## Screening crystals of three elements by volume per atom

Target: a volume per atom of 14.2 Å³, within 0.6 Å³. Candidates: 12 crystals of three elements. Each is calculated in turn with MACE-MPA-0, using MACE.

The table lists the known mean atomic mass of each candidate.

| candidate | mean atomic mass (u) |
|---|---|
| MnFe4Co3 (Cmm2) | 56.89 |
| LaSc3O6 (P3m1) | 36.98 |
| TiTaGe4 (F222) | 86.56 |
| CaMg3F8 (Pm-3m) | 22.08 |
| Sr2InPd2 (C2/c) | 100.58 |
| Zr5CuPb3 (P6_3/mcm) | 126.81 |
| Ti3GeO8 (P2/m) | 28.69 |
| AlAuSe2 (P-3m1) | 95.47 |
| Co3Ag2Ru (P3m1) | 82.27 |
| Cu3BiTe4 (Fmm2) | 113.75 |
| SiPbC2 (P-4m2) | 64.83 |
| SiGeO4 (I4_1md) | 27.45 |

Since earlier results for crystals of three elements mostly pair a higher mean atomic mass with a larger volume per atom, the search is guided by the mean atomic mass. First candidate: Sr2InPd2, with 26.5 Å³. The value exceeds the target, so the choice moves to a lower mean atomic mass. Ti3GeO8 (28.69 u) gives 10.4 Å³. The last two results give a linear estimate of about 45.66 u for the mean atomic mass. Among the rest, LaSc3O6 (36.98 u) is nearest. It gives 12.6 Å³. The result is below the target. A higher mean atomic mass is needed, so MnFe4Co3 (56.89 u) comes next and gives 11.6 Å³. Here the rule of thumb fails: MnFe4Co3 moved the result away from the target. Mean atomic mass is not the whole story. The search goes on. To raise the result, the next crystal has a higher mean atomic mass: SiPbC2, 64.83 u, giving 14.5 Å³. This matches the target of 14.2 Å³, so this crystal is the one sought. The search ends after five runs.